### Which of the crystals that contain lead has the required maximum zone-centre phonon frequency without LO shift

Among 11 crystals that contain lead, we want the one whose maximum zone-centre phonon frequency without LO shift lies within 30.0 cm⁻¹ of 135.9 cm⁻¹. We calculate the maximum zone-centre phonon frequency without LO shift for one candidate at a time with PET-OMat-S, using UPET 0.3.1. The bulk moduli of the candidates, known from earlier calculations, are as follows:

```
candidate                  bulk modulus (GPa)
YCoPb5 (P4/mmm)                          49.5
Si5PbN8 (Pm)                            149.1
TiNbPb2O6 (P4/mmm)                      172.8
CsPbI2Cl (Pmmm)                          14.5
SnPb (zinc blende)                       30.1
Na2Al2SiPb (P4mm)                        30.7
Pb6SeS5 (P-3m1)                          48.0
Si5PbN8 (I-4)                           213.2
Si3Pb2C5 (P3m1)                         141.0
BaPbO3 (cubic perovskite)               100.7
LiLaPbP2 (Pmmm)                          56.9
```

For crystals that contain lead, previous results indicate that the maximum zone-centre phonon frequency without LO shift mostly rises with the bulk modulus: a higher bulk modulus tends to mean a higher maximum zone-centre phonon frequency without LO shift. The choice of candidate follows this trend.

We start with Si5PbN8 (I-4). It gives 982.8 cm⁻¹. That is above the target, so the next candidate should have a lower bulk modulus: Pb6SeS5, whose bulk modulus is 48.0 GPa. It gives 222.9 cm⁻¹. According to a straight line through the two most recent results, the target corresponds to a bulk modulus of about 29.1 GPa. The candidate closest to this value is SnPb, with 30.1 GPa, and it produces 133.6 cm⁻¹. This crystal meets the target of 135.9 cm⁻¹ within the tolerance, so it is the one we were looking for, found after three runs.